Using BEEF-vdW in VASP, we determined the pressure required for the lattice parameter a of RhSn (P2_13) to equal 5.1915 Å within 0.0030 Å. Runs are available at 0, 1.5, 3 and 4.5 GPa and at no other settings.

We began at 0 GPa, which yielded 5.2281 Å. The current result was too high, and given that pressure usually shortens the lattice parameters, the appropriate next setting was 3 GPa. This run returned 5.1912 Å. The result is within the tolerance, and no further runs were needed. In total the search took two runs.